We are looking for a crystal among 12 single layers whose electron affinity is 1.439 eV, give or take 0.200 eV. Each candidate is calculated separately with RPBE in GPAW. The crystal structures had been relaxed with PBEsol before these calculations. The table below lists the band gap of each candidate, taken from earlier calculations.

| candidate | band gap (eV) |
|---|---|
| CrGeTe3 | 0.283 |
| ZrSeS | 0.676 |
| AlN | 3.653 |
| Sb2Se3 | 0.827 |
| CrSnTe3 | 0.222 |
| PtSnS4 | 1.302 |
| ZrMoS4 | 0.000 |
| Sb2Te3 | 0.789 |
| SnSeS | 1.054 |
| CrSiTe3 | 0.438 |
| TiSn2S6 | 0.669 |
| Al3BN4 | 3.406 |

Earlier results for single layers show that those with a larger band gap mostly have a smaller electron affinity. We use this to guide the choice. For PtSnS4, the first crystal we try, the result is 4.705 eV. We are above the target. The next crystal, AlN, has a larger band gap (3.653 eV) and gives 1.539 eV. Its value is close enough to 1.439 eV, which makes it the crystal we wanted. The search took two runs.